Task: find the biaxial strain in the (001) plane at which the minimum optical phonon frequency of BPO4 (I-4) reaches 228 cm⁻¹, within 1 cm⁻¹. Calculations with r2SCAN in VASP. Runs are available only at 0, +0.75, +1.5 and +2.25 %.

Start at 0 %. Result: 237 cm⁻¹.

Result of the first run is above the target. That run already sat at the limit of the range, so the search can only move one way. +1.5 % gives 228 cm⁻¹.

The result is close enough to 228 cm⁻¹. Search ends.